This search looks for a density of 5.108 g/cm³, within 0.100 g/cm³, among 11 crystals that contain tellurium. Each candidate is calculated in turn with PBEsol in Quantum ESPRESSO. Each candidate is listed with its known mean atomic mass.

```
candidate   structure  mean atomic mass (u)
BaPTe3         P2_1/c                110.22
CdHg2Te3           C2                149.40
Al4TeSeS2          Pm                 47.33
Zn4Te2SeS        Amm2                 78.47
SnTeO4           Cmmm                 51.72
BeCd2Te2Se      I-4m2                 94.67
Sc6NiTe2        P-62m                 64.85
Zn3BeTe4         P3m1                 89.44
CdPb3Te4         Imma                155.55
LaTe        rock salt                133.25
MgZnCdTe3      P6_3mc                 97.48
```

Among crystals that contain tellurium, those with a higher mean atomic mass mostly have a higher density, according to earlier results. The search uses this trend.

Zn4Te2SeS is calculated first. The result is 5.385 g/cm³.

The result is too high. We therefore pick a crystal with a lower mean atomic mass: Sc6NiTe2, at 64.85 u. It gives 5.153 g/cm³.

The target, 5.108 g/cm³, is thus met by this crystal. In total the search took two runs.